## Adjustment of the electron mean free path at 300 K of W (bcc) through the pressure

Runs at different values of the pressure were performed with r2SCAN in the unnamed code in order to bring the electron mean free path at 300 K of W (bcc) to 20.55 nm, within 0.10 nm. The set of settings for which runs are possible is limited to 0, 4, 8, 12 and 16 GPa.

The first calculation, at 0 GPa, gives 19.25 nm. With the first run placed at the extreme setting and its value too low, all remaining candidates lay on one side. Of these, 8 GPa was calculated next and yielded 20.37 nm.

The target has not yet been reached in the direction taken, and the search is continued at 12 GPa, where 20.86 nm is obtained. The results for 8 GPa and 12 GPa, two adjacent settings, lie on either side of 20.55 nm, and both lie outside the tolerance. 8 GPa gives the closest value, 20.37 nm. A linear estimate between the two results places the target at about 9.5 GPa.